# Which biaxial strain in the (010) plane gives Ni3Cu3Sn2 (Pm) the strain normal to the plane I want

I wanted the biaxial strain in the (010) plane at which Ni3Cu3Sn2 (Pm) has a strain normal to the plane of -1.04 %, to within 0.20 %. To find it, I ran PET-MAD-S 1.6 in UPET 0.3.1. The only settings available for runs are -2.4, -1.2, +1.2 and +2.4 %.

I began with -1.2 % and got 1.05 %. The result so far is too high. Since a crystal that is stretched in a plane usually gets thinner across it, I moved to +1.2 %, which gives -1.04 %. That is close enough to -1.04 %, so I ended the search here.